A target lattice parameter a among crystals of space group Pmm2 that contain sulfur

The search here runs through 14 crystals of space group Pmm2 that contain sulfur, looking for a lattice parameter a of 4.033 Å within 0.030 Å. Each candidate is calculated in turn with PBEsol, using Quantum ESPRESSO 7.5.

Known values of mean atomic mass for all candidates are collected below.

| candidate | mean atomic mass (u) |
|---|---|
| Mg3ZnSeS3 | 39 |
| Ti2AlTlS6 | 52 |
| TiPbSO2 | 64 |
| Pb2SeS | 131 |
| Ca2Zn2S3O | 40 |
| ZnHgSeS | 94 |
| ZnCdSeS | 72 |
| Cd2Hg2Te2SeS | 124 |
| KGaSO | 39 |
| Pb4Te2SeS | 149 |
| Cd6Te2SeS3 | 92 |
| ScTi2TlS6 | 54 |
| MgCdSeS | 62 |
| Zn4TeSe2S | 72 |

Guided by earlier results for crystals of space group Pmm2 that contain sulfur, the search relies on the finding that those with a higher mean atomic mass mostly show a larger lattice parameter a.

First up is ZnCdSeS, with a result of 3.998 Å.

To bring the value up, a crystal with a higher mean atomic mass is chosen: ZnHgSeS, at 94 u. It gives 4.011 Å.

This is the crystal the search was looking for, found after two runs.